## Dependence of the Fermi velocity of Nb (bcc) on pressure

At what pressure does Nb (bcc) have a Fermi velocity of 5.65 ×10⁵ m/s, within 0.02 ×10⁵ m/s? Calculations with PBE in SIESTA 5.4.2 answer this. The data cover the settings 0, 3, 6 and 12 GPa and no others.

At 0 GPa, the starting point, the result is 5.51 ×10⁵ m/s.

Too low a value at the very first setting, which lies at one end of the range, leaves settings on one side only. Of these, 6 GPa is tried next and gives 5.69 ×10⁵ m/s.

With the target bracketed by 0 GPa and 6 GPa, a run at 3 GPa follows and yields 5.60 ×10⁵ m/s.

Between 3 GPa and 6 GPa, which are neighbours among the available settings, the result passes through 5.65 ×10⁵ m/s, yet neither run lands within the tolerance. The search ends with 6 GPa as the closest, at 5.69 ×10⁵ m/s. Interpolating linearly gives about 4.7 GPa.